The task: find one of 8 crystals of space group Pbcn whose minimum direct gap is 3.474 eV, within 0.060 eV. We calculate candidates one by one with PBE in Quantum ESPRESSO 7.5. Here is the mean nearest-neighbour distance of each candidate, as known from earlier calculations.

```
candidate,mean nearest-neighbour distance (Å)
CdF2,2.2344
MgH2,1.9176
Y2O3,2.2427
La2O3,2.3948
TiO2,1.8769
ZrO2,2.0546
GeO2,1.8987
TaAlO4,1.9010
```

For crystals of space group Pbcn, earlier results link the two properties: when the mean nearest-neighbour distance is larger, the minimum direct gap is mostly larger. We choose candidates with this in mind.

First we calculate GeO2. We get 1.523 eV.

This is too low. So we pick a crystal with a larger mean nearest-neighbour distance: Y2O3, with 2.2427 Å. It gives 4.346 eV.

The result lies above the target. The next candidate needs a smaller mean nearest-neighbour distance. We take ZrO2 (2.0546 Å) and get 4.252 eV.

We need a lower value, so we move to a smaller mean nearest-neighbour distance. TaAlO4 has 1.9010 Å and gives 3.448 eV.

This crystal meets the target. No further calculation is needed.